## Matching a target band gap within a set of crystals of space group P-43m that contain selenium

Among 10 crystals of space group P-43m that contain selenium, we look for one with a band gap of 1.66 eV within 0.06 eV, calculating the band gap with rev-vdW-DF2 in CP2K for one candidate at a time. Earlier calculations give the volume per atom of each candidate, as the following table lists.

| candidate | volume per atom (Å³) |
|---|---|
| Hg4Se3S | 29.68 |
| Mg3HgSe4 | 28.05 |
| Mg3CdSe4 | 27.85 |
| Cd4Se3S | 28.69 |
| Mg3PbSe4 | 30.57 |
| MgZn3Se4 | 24.40 |
| Mg4Se3S | 26.26 |
| Mg3ZnSe4 | 26.26 |
| Zn4SeS3 | 20.84 |
| Zn4Se3S | 22.57 |

For crystals of space group P-43m that contain selenium, earlier results link a larger volume per atom to a mostly smaller band gap, and the search relies on this link. The search starts at Mg3ZnSe4, whose band gap is 1.90 eV. The result is too high. A larger volume per atom points to Mg3CdSe4, with 27.85 Å³, and the calculation gives 1.70 eV. The result matches the target within the tolerance, which identifies this crystal as the one sought.